Calculations with PET-OMAD-S+D3(BJ) in UPET 0.3.1, carried out for one candidate at a time, are used to find which of 14 crystals that contain nitrogen has a density of 6.1 g/cm³ within 0.2 g/cm³. The mean atomic mass of each candidate is already known and is listed below.

\begin{tabular}{lr}
\hline
candidate & mean atomic mass (u) \\
\hline
GaB3P2N2 (Pmm2) & 24 \\
AlGa2B3N6 (P-6) & 24 \\
AlGa3InN5 (Cm) & 42 \\
TaNbN2 (Imm2) & 75 \\
Si3Ge3N8 (P-6) & 30 \\
GaN (wurtzite) & 42 \\
MgZn3Si2Sn2N8 (C2) & 39 \\
YSc6N7 (R-3m) & 33 \\
Y2ScGaN4 (Cm) & 44 \\
Sc2AlN3 (C2/m) & 26 \\
Al3In2BN6 (Cm) & 34 \\
Sc3AlN4 (Pm-3m) & 27 \\
Si3Ge3N8 (Cc) & 30 \\
GaN (rock salt) & 42 \\
\hline
\end{tabular}

Among crystals that contain nitrogen, a higher mean atomic mass has in earlier results mostly gone together with a higher density, and the selection follows this relation.

The initial calculation, for YSc6N7, yields 4.8 g/cm³. Since the result is too low, GaN (wurtzite) is chosen next for its higher mean atomic mass (42 u). Its calculation yields 6.2 g/cm³. This crystal thus meets the target of 6.1 g/cm³ within the tolerance and ends the search after two runs.